One candidate at a time, PET-MAD-S 1.6+D3(BJ) calculations in UPET 0.3.1 are used to find which of 13 crystals that contain indium reaches a Young's modulus of 101.04 GPa, to within 10.00 GPa.

The mean nearest-neighbour distance of each candidate, taken from earlier calculations, is listed below.

| candidate | mean nearest-neighbour distance (Å) |
|---|---|
| Al3Ga2In5As10 (Pm) | 2.50 |
| Ga3In3Sb2As4 (Cm) | 2.53 |
| YGaIn2N4 (Cm) | 2.06 |
| In4SbAs3 (Amm2) | 2.65 |
| AlIn4As5 (R3m) | 2.57 |
| In2SeS (Pmn2_1) | 2.56 |
| GaInAsP (Pmm2) | 2.45 |
| GaIn2As2N (I-4m2) | 2.33 |
| Sc4AlGaIn2N8 (Cm) | 2.17 |
| Sc2Al2InN5 (R-3m) | 2.14 |
| GaInHgTe4 (Ama2) | 2.70 |
| Ga3InS4 (P3m1) | 2.38 |
| ScGaInN3 (P3m1) | 2.20 |

In earlier results for crystals that contain indium, the Young's modulus is mostly lower where the mean nearest-neighbour distance is larger. This was taken as a guide for the search among crystals that contain indium.

1. For Sc4AlGaIn2N8, taken first, the Young's modulus is found to be 336.09 GPa.
2. The value exceeds the target. A larger mean nearest-neighbour distance is chosen, that of AlIn4As5 (2.57 Å), giving 70.24 GPa.
3. From a straight line through the latest two points, a mean nearest-neighbour distance of about 2.52 Å is expected. Ga3In3Sb2As4 (2.53 Å) is calculated next: 75.49 GPa.
4. By the linear estimate, the mean nearest-neighbour distance should be about 2.34 Å. Nearest among the remaining crystals: GaIn2As2N, 2.33 Å, giving 96.90 GPa.

This matches the target within the tolerance, and the search ends with this crystal.